The aim is to determine the biaxial strain in the (001) plane for which In2AsP (P-4m2) attains a strain normal to the plane of 3.15 %, within a tolerance of 0.30 %. The calculations are carried out in GPAW 26.7.0 with PBE. Calculations are available only at the following settings: -3, -1.5, +1.5 and +3 %.

The initial setting is +3 %, and the corresponding result is -3.30 %. So far the result is too low. It is known that a crystal that is stretched in a plane usually gets thinner across it. The search therefore moves to -1.5 %, which yields 1.56 %. A straight line through the last two runs reaches the target at about -3.0 %. The nearest available setting is -3 %, which gives 3.10 %. This lies within the tolerance around the target of 3.15 %, and the search ends after three runs.